## Looking through crystals that contain niobium for the right Young's modulus

Here is the search for a Young's modulus of 208.36 GPa, within 8.00 GPa, among 9 crystals that contain niobium. Each candidate was calculated in turn with PET-MAD-S 1.6 in UPET.

Earlier calculations already give the formation energy of every candidate, listed below.

| candidate | formation energy (eV/atom) |
|---|---|
| HfTa2Nb3C6 (Cm) | -0.80 |
| NbMo (Cmme) | -0.04 |
| TaNbC2 (P2/m) | -0.72 |
| Sc2Nb2CN3 (R-3m) | -1.34 |
| Ti2NbAl9 (C2/m) | -0.45 |
| Ti2NbN3 (P-3m1) | -1.71 |
| NbMo3 (Cmmm) | -0.03 |
| Nb6InPb (Pm-3) | -0.03 |
| Ti2NbVN4 (Cmmm) | -1.57 |

Among crystals that contain niobium, a higher formation energy has mostly gone with a lower Young's modulus in earlier results. That steered which candidate I picked next.

Starting with Sc2Nb2CN3, I got a Young's modulus of 337.10 GPa. Too high, so I picked Ti2NbAl9, whose formation energy of -0.45 eV/atom is higher. Its result was 212.24 GPa. That matches the target of 208.36 GPa, so the search among the crystals ended here after two runs.